The question is which of 10 crystals that contain tungsten has a formation energy within 0.010 eV/atom of -0.117 eV/atom. PBEsol calculations in CP2K are done for one candidate at a time. Each candidate is listed below with its known mean atomic mass.

```
candidate   structure  mean atomic mass (u)
TaCo6W          Fm-3m                 89.80
WAs          wurtzite                129.38
W2SiC           P-6m2                101.94
TaW2           I4/mmm                182.88
Nb6W             Fmmm                105.90
WSiGe              Cm                 94.85
TaW2Si3Ge3       I4mm                 94.53
Ti4WC5           R-3m                 43.54
AlCu2W         P4/mmm                 84.48
VW4Si7Ge3          Cm                 80.05
```

Earlier results for crystals that contain tungsten show that those with a higher mean atomic mass mostly have a higher formation energy. This was used to guide the choice.

TaCo6W is calculated first. Its formation energy is -0.149 eV/atom. The value is below the target, and TaW2Si3Ge3, with a higher mean atomic mass of 94.53 u, is tried next. It gives -0.220 eV/atom. The value for TaW2Si3Ge3 is further from the target than expected from its mean atomic mass, which shows that mean atomic mass is not all that counts. Because the result is too low, Nb6W is calculated next, as its mean atomic mass of 105.90 u is higher. It gives -0.011 eV/atom. From the last two results, a linear estimate gives roughly 100.13 u for the mean atomic mass. The candidate left that comes nearest is W2SiC (101.94 u). It gives -0.036 eV/atom. Too high a value calls for a lower mean atomic mass. The next candidate, WSiGe with 94.85 u, gives -0.117 eV/atom. The search ends here, as this crystal fits the target. In total, five runs were made.